Which of 14 crystals of space group I-4 has a minimum direct gap of 2.81 eV, within 0.10 eV? The minimum direct gap is calculated for one candidate at a time with PBEsol in VASP.

The mean nearest-neighbour distance of each candidate is known from earlier calculations and is listed below.

```json
[
  {"candidate": "AlGa4Sb5", "mean nearest-neighbour distance (Å)": 2.6501},
  {"candidate": "GaCuSiSe4", "mean nearest-neighbour distance (Å)": 2.3331},
  {"candidate": "SiSnS4", "mean nearest-neighbour distance (Å)": 2.1791},
  {"candidate": "Be2GeSnP4", "mean nearest-neighbour distance (Å)": 2.2250},
  {"candidate": "AlGaS5", "mean nearest-neighbour distance (Å)": 2.3055},
  {"candidate": "HgAl2Se4", "mean nearest-neighbour distance (Å)": 2.4436},
  {"candidate": "MgCdSi2P4", "mean nearest-neighbour distance (Å)": 2.3230},
  {"candidate": "LiIn2AgSe4", "mean nearest-neighbour distance (Å)": 2.5582},
  {"candidate": "LaYScAlO6", "mean nearest-neighbour distance (Å)": 2.0055},
  {"candidate": "LiGeBS4", "mean nearest-neighbour distance (Å)": 2.0363},
  {"candidate": "Zn5Te4Se", "mean nearest-neighbour distance (Å)": 2.5401},
  {"candidate": "Ga4As2PN", "mean nearest-neighbour distance (Å)": 2.1520},
  {"candidate": "NbSbS4", "mean nearest-neighbour distance (Å)": 2.3308},
  {"candidate": "GaCu2BS4", "mean nearest-neighbour distance (Å)": 2.0636}
]
```

In earlier results for crystals of space group I-4, those with a larger mean nearest-neighbour distance have mostly shown a smaller minimum direct gap. The search makes use of this.

The first calculation, for AlGa4Sb5, yields 0.29 eV. The value lies below the target, so GaCu2BS4, whose mean nearest-neighbour distance of 2.0636 Å is smaller, is calculated next, giving 1.83 eV. With the result below the target, LaYScAlO6 follows, having a mean nearest-neighbour distance of 2.0055 Å, which is smaller. Its result is 3.50 eV. Drawing a straight line through the two latest results gives a mean nearest-neighbour distance of roughly 2.0295 Å. LiGeBS4, with 2.0363 Å, is nearest among those remaining and returns 2.88 eV. The result falls within the tolerance of the target, so this is the crystal being sought.